The target is a density of 8.8 g/cm³ ± 0.3 g/cm³. Among 14 crystals that contain lead, candidates are calculated one by one using PBEsol (VASP). The mean atomic mass of each candidate is known beforehand and listed below.

| candidate | structure | mean atomic mass (u) |
|---|---|---|
| SrCaPb2S6 | I-42m | 73 |
| Ga5Pb3 | C222 | 121 |
| KPbCl3 | cubic perovskite | 71 |
| CaZr2PbO6 | I-42m | 53 |
| HfFePb | P-62m | 147 |
| LaPd2Pb | P4/mmm | 140 |
| Pb4SeS3 | Pm-3m | 125 |
| CdSnPbH2 | P3m1 | 88 |
| Cd2Pb3SeS4 | R3m | 105 |
| BaTi2PbO6 | Amm2 | 54 |
| TaPb2BiO6 | Pmna | 90 |
| Ba2TiPbO6 | P4/mmm | 63 |
| PtPb4 | Ccce | 205 |
| NiPb2N2 | I4/mmm | 100 |

Candidates are ordered using a trend found earlier for crystals that contain lead, in which a higher mean atomic mass mostly goes with a higher density. Initial candidate: BaTi2PbO6, with 7.1 g/cm³. The last value lies below the target. Moving to a higher mean atomic mass, SrCaPb2S6 (73 u) is calculated, and 4.6 g/cm³ is obtained. Contrary to the rule, the result for SrCaPb2S6 is further from the target. Mean atomic mass therefore does not fully control the result. Since the value falls short, a candidate with a higher mean atomic mass comes next. That is LaPd2Pb (140 u), which gives 10.8 g/cm³. From a linear fit to the last two results, the target corresponds to a mean atomic mass near 118 u. Ga5Pb3, at 121 u, is calculated next: 8.7 g/cm³. As this result lies within tolerance of the target value, this crystal is the one sought.